We search 16 crystals of space group P4/mmm that contain fluorine for one with a density of 5.1 g/cm³ to within 0.2 g/cm³, computing each candidate in turn with PBEsol in GPAW 26.7.0.

Known values of mean atomic mass for the candidates are as follows.

| candidate | mean atomic mass (u) |
|---|---|
| K2MgNiF6 | 27.5 |
| Sn3PbF12 | 49.5 |
| HfTeF2 | 86.0 |
| Ag2BrF | 78.7 |
| TaSF2 | 62.8 |
| Al2GaF9 | 24.6 |
| Na2ClF | 25.1 |
| K2SnPbF6 | 51.8 |
| K2NaBiF6 | 42.4 |
| LaH2F | 40.0 |
| CsRbPb2F6 | 74.7 |
| Cs2NaBiF6 | 61.2 |
| Ba2SbF | 103.9 |
| Rb2NaBiF6 | 51.7 |
| ScH2F | 16.5 |
| SnPb3F12 | 60.5 |

The choice of the next candidate follows a trend seen in earlier results for crystals of space group P4/mmm that contain fluorine: a higher mean atomic mass mostly accompanies a higher density.

First, CsRbPb2F6 is calculated, yielding 5.7 g/cm³.

The value is too high. Next comes TaSF2, with a lower mean atomic mass of 62.8 u, giving 5.4 g/cm³.

The last two results, joined by a straight line, point to a mean atomic mass of roughly 50.9 u. Rb2NaBiF6, with 51.7 u, is nearest among those left and returns 4.5 g/cm³.

From a straight line through the latest two points, the target corresponds to a mean atomic mass of about 59.1 u. We calculate SnPb3F12 (60.5 u), the closest match, and obtain 4.6 g/cm³.

This is too low, so a crystal with a higher mean atomic mass follows: Cs2NaBiF6, with 61.2 u. It gives 5.1 g/cm³.

The search concludes with this crystal, which matches the target.